Tuning the mean nearest-neighbour distance of SiGe9 (R3m) through the biaxial strain in the (0001) plane

For SiGe9 (R3m), the aim is a mean nearest-neighbour distance of 2.401 Å, within 0.001 Å, and the quantity to be varied is the biaxial strain in the (0001) plane. The calculations were carried out at the LDA level in VASP 6.6.1. Calculations are, however, available only at -1.2, 0, +1.2 and +2.4 %, so the answer must be drawn from these settings alone.

We begin at 0 %, which gives 2.417 Å. Because stretching a crystal usually moves its atoms apart, a value that is too high indicates which side of the range to explore. The next run, at -1.2 %, yields 2.401 Å. This agrees with the target of 2.401 Å to within the tolerance, and the search ends after two runs.